A search by formation energy among crystals that contain aluminium

Calculations with SevenNet-l3i5 in SevenNet 0.13.0, one candidate at a time, should find which of 15 crystals that contain aluminium has a formation energy of −2.30 eV/atom within 0.10 eV/atom. The following table collects the volume per atom of the candidates, as earlier calculations give it.

\begin{tabular}{lr}
\hline
candidate & volume per atom (Å³) \\
\hline
Al2Cu3 (R-3m) & 13.38 \\
Al5InN6 (R3) & 11.38 \\
TiAlGa2O6 (R3) & 9.96 \\
Ta5Al2C3 (R-3m) & 13.86 \\
Al2CoRh (P4/mmm) & 12.70 \\
Al5Ni2 (P6\_3/mmc) & 14.20 \\
Al5GaPN5 (Cm) & 12.04 \\
AlGaCu6 (Pmm2) & 12.46 \\
Al12W (Im-3) & 16.82 \\
AlInP2 (P4/mmm) & 18.73 \\
TaAl (P4/mmm) & 16.76 \\
LiAl2Cu2 (P4/nmm) & 15.85 \\
BaZrAl2O6 (R32) & 11.14 \\
BaCa3Nb2Al2O12 (I4mm) & 12.34 \\
Mn3AlC (Pm-3m) & 11.04 \\
\hline
\end{tabular}

To choose among the candidates, the search uses what earlier results show for crystals that contain aluminium, namely that a larger volume per atom mostly comes with a higher formation energy.

1. We begin with Mn3AlC and obtain −0.27 eV/atom.
2. The result lies above the target. We therefore turn to TiAlGa2O6, whose volume per atom of 9.96 Å³ is smaller, and obtain −2.33 eV/atom.

The crystal thus fulfils the condition, and the search ends after two runs.